The pressure is sought at which Pb2TeSe (P4/mmm) has a minimum direct gap of 0.35 eV, within 0.01 eV, using calculations with r2SCAN in VASP 6.6.1. The crystal structures had been relaxed beforehand with PBE. Calculations are available only at 0, 1, 2 and 3 GPa.

A first calculation at 0 GPa gives 0.50 eV. The first run, at the extreme end of the available settings, gives a value above the target, so only the settings on one side remain. The next is 2 GPa, which gives 0.35 eV. This lies within the tolerance, and the search ends after two runs.